Search among crystals of two elements for a target bulk modulus

From 16 crystals of two elements, a crystal with a bulk modulus of 116 GPa, within 10 GPa, is to be found. Candidates are calculated singly with SevenNet-l3i5 in SevenNet.

From previous calculations, the volume per atom is available for each candidate. These values are given below.

| candidate | structure | volume per atom (Å³) |
|---|---|---|
| Cr2Ga | I4/mmm | 12.61 |
| Fe3W | Fm-3m | 12.61 |
| Si11Ge3 | R3m | 21.10 |
| AlPd7 | I4/mmm | 15.19 |
| Ti3Ni2 | P-3m1 | 15.61 |
| ScPd3 | Cu3Au type | 16.18 |
| MoN | WC type | 10.29 |
| Ni2Pd | CdI2 type | 12.67 |
| Cu3Pd | Cu3Au type | 12.83 |
| TaIr3 | Cu3Au type | 15.15 |
| Nb2C | CdI2 type | 14.31 |
| Zn13Cr | C2/m | 14.92 |
| ZrSi | Cmcm | 17.84 |
| PbSe | rock salt | 30.08 |
| MnAg3 | Cu3Au type | 17.28 |
| Zn3Co | P4_2/mnm | 15.54 |

Earlier results for crystals of two elements show that those with a larger volume per atom mostly have a lower bulk modulus. This is used to guide the choice of candidates. For AlPd7, the first candidate, the bulk modulus comes out as 178 GPa. The result is too high. ZrSi, whose volume per atom is larger at 17.84 Å³, follows and gives 117 GPa. This matches 116 GPa within the tolerance, so the search is concluded with this crystal.